A target minimum direct gap among crystals of space group P6_3mc

The target is a minimum direct gap of 2.02 eV, with a tolerance of 0.04 eV, and the candidates are 8 crystals of space group P6_3mc. Their minimum direct gap is calculated one by one with r2SCAN+D3(BJ) in VASP 6.6.1. All structures entering these calculations had previously been relaxed with PBE+D3(BJ). The known values of the mean atomic mass for the candidates are collected in the following table.

<table>
<tr><th>candidate</th><th>mean atomic mass (u)</th></tr>
<tr><td>SnSe2</td><td>92.22</td></tr>
<tr><td>GaSe</td><td>74.35</td></tr>
<tr><td>AlGaBN3</td><td>24.92</td></tr>
<tr><td>GaInSeS</td><td>73.89</td></tr>
<tr><td>SnS2</td><td>60.94</td></tr>
<tr><td>HgPbTeSe</td><td>153.59</td></tr>
<tr><td>BiTeCl</td><td>124.01</td></tr>
<tr><td>GaS</td><td>50.89</td></tr>
</table>

For crystals of space group P6_3mc, it is known from earlier results that the mean atomic mass and the minimum direct gap mostly move in opposite directions: those with a higher mean atomic mass tend to have a smaller minimum direct gap. This served as a guide in choosing. As a starting point, SnSe2 is calculated, giving a minimum direct gap of 0.81 eV. The value falls short of the target, and the search therefore moves to a lower mean atomic mass. For GaS, with a mean atomic mass of 50.89 u, the result is 2.04 eV. This value meets the target within the tolerance, so this crystal is the one being looked for.